The 8 crystals that contain nitrogen considered here are calculated one at a time with r2SCAN+D3(BJ) in GPAW, until one gives a band gap of 0.81 eV within 0.20 eV. Before these calculations, the structures were relaxed with PBEsol. The following table gives the known mean atomic mass of every candidate.

| candidate | structure | mean atomic mass (u) |
|---|---|---|
| B4AsN3 | P-43m | 20 |
| GaAl3N4 | Cm | 26 |
| In4N3F3 | C2 | 56 |
| Al2InN3 | I-4m2 | 35 |
| AlNO4 | I-4 | 17 |
| Ga4AsN3 | P-43m | 49 |
| Al4AsN3 | P-43m | 28 |
| In4AsN3 | P-43m | 72 |

Among crystals that contain nitrogen, a higher mean atomic mass has mostly gone with a smaller band gap in earlier results, and the choice is guided by this.

For Al4AsN3, the first candidate, the band gap comes out at 0.00 eV. With the result below the target, B4AsN3 follows, having a mean atomic mass of 20 u, which is lower. Its result is 0.80 eV. This crystal meets the target within the tolerance and is the one sought, found after two runs.